# Screening crystals that contain germanium by formation energy

Which of 9 crystals that contain germanium has a formation energy of −2.522 eV/atom, within 0.070 eV/atom? The formation energy is calculated with r2SCAN in the unnamed plane-wave code, one candidate at a time. Previous calculations supply the volume per atom for all candidates. They are collected in the following table.

```
candidate          volume per atom (Å³)
HfSiGe2O8 (C2/m)                    9.6
Ni7PtSiGe7 (Cm)                    13.5
Sc2Ge2B (I4/mmm)                   19.3
Ge3Sb4 (Fd-3m)                     28.5
Sc2GeTe (I-42d)                    32.0
Ti2Pd3WGe3 (Amm2)                  15.4
HfSiGe (F222)                      16.8
SrCoGe2O6 (C2/c)                   12.5
SrZn2Ge2 (I4/mmm)                  20.3
```

Guide for the search: in earlier results for crystals that contain germanium, a larger volume per atom mostly came with a higher formation energy. The first candidate is SrCoGe2O6, with a formation energy of −2.044 eV/atom. This is too high, so the next candidate has a smaller volume per atom: HfSiGe2O8, at 9.6 Å³. It gives −2.484 eV/atom. The match is within the tolerance, so the search over crystals is complete.